## Finding a wanted band gap among crystals that contain aluminium

Target: a band gap of 2.347 eV, within 0.100 eV, among 11 crystals that contain aluminium. Candidates are computed in turn with PBE in ABINIT 10.8.3. Earlier calculations already provide the formation energies of the candidates, shown here:

```
candidate     structure  formation energy (eV/atom)
LaAlO3             P3m1                      −2.725
AlP           rock salt                      −0.351
AlGa2N3              Cm                      −0.778
AlGaInB3P3N3         P3                      −0.434
AlSb          rock salt                       0.040
Y2AlGaN4           Pmm2                      −1.039
AlGa4P5              Cm                      −0.474
Al2O3              R-3c                      −2.981
ScAlCu2O4         P-3m1                      −2.133
AlGaIn2O6         P-6m2                      −1.933
Al4RuMo            Cmmm                      −0.345
```

Among crystals that contain aluminium, those whose formation energy is higher have mostly shown a smaller band gap in earlier results. The search uses this as a guide.

First up is Al2O3, at 5.899 eV. To come down, the next choice is AlGa2N3, whose formation energy of −0.778 eV/atom is higher. It gives 2.409 eV. That matches the target of 2.347 eV, so this is the crystal sought, found after two runs.